Which of 15 crystals of space group P-4m2 has a band gap of 5.83 eV, within 0.10 eV? We calculate the band gap for one candidate at a time, with HSE06 in VASP. The crystal structures were relaxed beforehand with another method, PBEsol.

The mean atomic mass of every candidate is already known:

```
candidate	mean atomic mass (u)
GaBSb2	81.0
AlGa2As3	65.2
ZrTiSi2O8	26.9
AlIn5P6	65.6
ZrTiO4	33.8
Pb2SeS	131.4
Zr3TiO8	37.5
V2Co2SiGe	53.4
ScTaO4	48.3
MgZnS2	38.5
AlIn5N6	57.1
LiAgSnN2	52.3
AlIn5Sb6	111.0
Cd2SO	68.2
AlIn5As6	87.6
```

Earlier results show a rule for crystals of space group P-4m2: if the mean atomic mass is higher, the band gap is mostly smaller. The choice follows this rule.

We start with AlIn5P6. Its band gap comes out as 1.84 eV. The result is below the target, so we move to a lower mean atomic mass. The crystal ZrTiSi2O8, at 26.9 u, gives 5.89 eV. That is close enough to the target of 5.83 eV, so this crystal is the answer.